Question: which pressure gives MgH2O2 (P-3m1) a minimum direct gap of 4.653 eV, within 0.020 eV? It is answered by runs with PBE+D3(BJ) in SIESTA 5.4.2. The setting must be one of 0, 1.5, 3 and 6 GPa, as no other runs are possible.

To begin, 0 GPa is tried, giving 4.537 eV.

Result of the first run: too low, at an extreme setting. That leaves the settings on one side only. Next: 1.5 GPa, which gives 4.661 eV.

That result is close enough to the target of 4.653 eV, and the search stops after two runs.